Reaching a chosen mean nearest-neighbour distance in CdHgTeSe (R3m) by adjusting strain along [0001] under uniaxial stress

We want to find the strain along [0001] under uniaxial stress at which CdHgTeSe (R3m) attains a mean nearest-neighbour distance of 2.6660 Å, to within 0.0006 Å. This is done with a series of calculations using Stillinger-Weber in LAMMPS. In answering it, we can draw only on calculations at -1, -0.5, 0, +0.5 and +1 %, the settings at which runs are possible.

We begin at 0 %, where the calculation yields 2.6719 Å. The result up to this point is too high. It is known that stretching a crystal usually moves its atoms apart, so the setting has to be shifted accordingly, and with −0.5 % the calculation gives 2.6691 Å.

A linear estimate from the last two runs places the target at roughly −1.05 %, so the next run is at the nearest available setting, −1 %. It gives 2.6663 Å. With this result inside the tolerance, the search stops, having taken three runs in total.